Target: an ionisation energy of 6.01 eV within 0.04 eV, among 12 single layers that contain selenium. Each candidate is calculated in turn with PBE in VASP 6.6.1. Each candidate's band gap is already known from earlier calculations:

| candidate | band gap (eV) |
|---|---|
| Sb4SeS5 | 0.632 |
| Sb4Te2Se3S | 0.458 |
| MgSbSe3 | 1.118 |
| HfSe2 | 0.633 |
| Zr2PtSnSe8 | 0.426 |
| La2Se2O | 0.308 |
| GeBiSbTe2Se2 | 0.890 |
| Zr2SeS3 | 0.821 |
| In8Se5S3 | 1.534 |
| Pt3Se2S4 | 1.609 |
| ZrHf2SeS5 | 1.000 |
| Hf2SnSeS5 | 0.779 |

Earlier results for single layers that contain selenium show that a larger band gap mostly goes with a higher ionisation energy. This guides the choice of candidates.

La2Se2O first. Its ionisation energy comes out as 4.70 eV.

Since the result falls short, the next pick has a larger band gap: In8Se5S3 at 1.534 eV, yielding 6.04 eV.

Close enough to 6.01 eV, so this is the crystal sought.